## The surface energy across films that contain beryllium: looking for a given value

This section searches 11 films that contain beryllium for one with a surface energy of 0.9 J/m². A deviation of 0.1 J/m² is allowed. Each candidate is calculated separately with PET-MAD-S 1.6 in UPET 0.3.1. For each candidate, the mean nearest-neighbour distance is already known from earlier work. The table shows these values.

```
candidate          crystal structure    film  mean nearest-neighbour distance (Å)
BeSe(110)                zinc blende  10.9 Å                                2.195
Be2CdHgS4(11-20)                P3m1   5.6 Å                                2.208
K2Be2AsP(11-20)                P-6m2   3.8 Å                                2.396
Zn2BeS3(11-20)                  P3m1   5.5 Å                                2.158
BeCdHgSe3(11-20)                P3m1   8.1 Å                                2.408
ZnBeO2(110)                    I-42d   9.0 Å                                1.683
LiBe2GePb(100)                P4/nmm   5.9 Å                                2.408
ZnBe2CdTe3Se(010)                 Cm   6.2 Å                                2.383
BeAu(001)                      P2_13   9.3 Å                                2.381
ZnBeSe2(110)                   I-42d   5.8 Å                                2.227
ZrBeB(11-20)                   P-6m2   5.1 Å                                2.082
```

We use a trend to guide the search. For films that contain beryllium, earlier results link a larger mean nearest-neighbour distance to a lower surface energy in most cases.

1. I started with BeAu(001). The calculation gives 1.2 J/m².
2. Since the value is too high, the search moves to a larger mean nearest-neighbour distance. The next candidate is BeCdHgSe3(11-20), with 2.408 Å. It gives 0.2 J/m².
3. This result is too low. So the next candidate should have a smaller mean nearest-neighbour distance. I chose ZnBe2CdTe3Se(010), with a mean nearest-neighbour distance of 2.383 Å. It gives 0.4 J/m².

After three runs, no matching crystal was found. The search rule and the earlier results set the expected mean nearest-neighbour distance between 2.381 Å and 2.383 Å. However, no untried candidate has a mean nearest-neighbour distance in this interval. The nearest result belongs to BeAu(001), with a value of 1.2 J/m².